# Tuning the volume per atom of SnS (rock salt) by pressure

At which pressure does the volume per atom of SnS (rock salt) come to 23.6 Å³, within 0.1 Å³? Calculations with PBEsol in SIESTA 5.4.2 answer this. Runs are available only at the following settings: 0, 1.5, 3 and 4.5 GPa.

The first run, at 0 GPa, gives 24.2 Å³. At this point the value is too high. We know that pressure lowers the volume per atom. Following that, the next choice is 1.5 GPa, and the result is 23.6 Å³. That is within the tolerance of the target, so the search ends after two runs in total.